Selecting from crystals of space group P2/m by band gap

The task is to find, among 11 crystals of space group P2/m, a crystal whose band gap is 2.143 eV, to within 0.090 eV. Each candidate is calculated in turn with HSEsol in VASP. Before these calculations, the structures had been relaxed with another method, r2SCAN. Each candidate's mean atomic mass is known in advance. The values are as follows.

| candidate | mean atomic mass (u) |
|---|---|
| Sc5InN6 | 35.30 |
| Y5InN6 | 53.62 |
| Al5InN6 | 27.81 |
| Mg2ZnGe3S6 | 43.69 |
| InCu7O4 | 51.97 |
| Ga5InN6 | 45.62 |
| TlCu7O4 | 59.43 |
| Cu7AgO4 | 51.39 |
| PdSnTe2S2 | 90.74 |
| Cu7AuO4 | 58.82 |
| Mg2ZnCd3S6 | 53.63 |

In earlier results for crystals of space group P2/m, the mean atomic mass and the band gap have mostly moved in opposite directions, so that a higher mean atomic mass usually means a smaller band gap. We follow this pattern when choosing the next candidate.

The search starts with PdSnTe2S2, which gives 0.000 eV.

As the value falls short of the target, a crystal with a lower mean atomic mass is chosen next. This is TlCu7O4, at 59.43 u, and the result is 1.223 eV.

A straight line through the last two results puts the target at a mean atomic mass of about 35.88 u. Of the remaining candidates, Sc5InN6 comes nearest, with 35.30 u, and gives 1.497 eV.

That is too low, so the next candidate should have a lower mean atomic mass: Al5InN6, at 27.81 u. It gives 4.755 eV.

After four runs, it is worth taking stock. The rule behind the search, together with the values computed so far, places the wanted mean atomic mass between 27.81 u and 35.30 u. None of the candidates left to try has a value in that interval, so the search stops at this point. Of the crystals computed, Sc5InN6 came closest, at 1.497 eV.